### Search among crystals of two elements for a target mean nearest-neighbour distance

Which of 11 crystals of two elements reaches a mean nearest-neighbour distance of 2.529 Å? A deviation of up to 0.020 Å is accepted. The candidates are calculated one after the other, using MACE-MPA-0 in MACE 0.3.16.

The mean atomic mass is available for all candidates. The table shows it.

| candidate | structure | mean atomic mass (u) |
|---|---|---|
| TaW3 | Ama2 | 183 |
| CuAg7 | Fm-3m | 102 |
| Al3Ni | R-3m | 35 |
| Li3Si2 | P4/mbm | 15 |
| AlCd | Fd-3m | 70 |
| Si7Sn | Amm2 | 39 |
| SiGe | Pmna | 50 |
| Ir3Pb | Cu3Au type | 196 |
| MnSn2 | Fddd | 97 |
| Ni2Cu3 | C2/m | 62 |
| LiIn | Fd-3m | 61 |

The choice of candidates relies on earlier results for crystals of two elements. There, the mean nearest-neighbour distance mostly rises with the mean atomic mass. Those with a higher mean atomic mass mostly have a larger mean nearest-neighbour distance.

The first calculation is for Ir3Pb. The result is 2.862 Å. The value lies above the target. So the next candidate should have a lower mean atomic mass. CuAg7 is chosen, at 102 u. Its result is 2.908 Å. With CuAg7, the value moved the wrong way. So the mean atomic mass alone does not decide the outcome. Since the value is too high, Li3Si2 follows. Its mean atomic mass of 15 u is lower. The calculation gives 2.527 Å. This is the crystal looked for. The search concludes.